## Searching among crystals that contain gallium for a chosen minimum direct gap

The task is to find, among 13 crystals that contain gallium, one with a minimum direct gap of 1.600 eV, give or take 0.100 eV. Candidates are calculated one by one with PBE in VASP.

Earlier calculations already give the mean nearest-neighbour distance of each candidate, as the table below shows.

| candidate | mean nearest-neighbour distance (Å) |
|---|---|
| Al3GaAsP3 (Pmm2) | 2.399 |
| YAl2Ga4InN8 (Cm) | 1.968 |
| AlGaO3 (R3c) | 1.901 |
| Ga7Te10 (R32) | 2.636 |
| Al2GaInCd2O8 (Pm) | 1.987 |
| Al2GaPN2 (P2_1) | 2.003 |
| Zn2Al2GaInO8 (Pm) | 1.945 |
| GaInB2N4 (P-42m) | 1.758 |
| Al2Ga2AsP3 (Cm) | 2.395 |
| YGaSb2 (P3m1) | 2.787 |
| LuGa2InO6 (R3) | 2.055 |
| AlGa3P4 (R3m) | 2.382 |
| Al2GaN3 (I4/mmm) | 2.038 |

Earlier results for crystals that contain gallium show that those with a larger mean nearest-neighbour distance mostly have a smaller minimum direct gap, which helps to guide the choice. First up is Al2GaPN2: its minimum direct gap comes out at 2.581 eV. Too high, so we turn to a larger mean nearest-neighbour distance, choosing Al2Ga2AsP3 (2.395 Å), which gives 1.228 eV. Joining the last two results with a straight line gives a mean nearest-neighbour distance of about 2.287 Å for the target, and among the remaining crystals AlGa3P4 (2.382 Å) lies nearest. Its result is 1.668 eV. This is the crystal being sought, so the search ends here.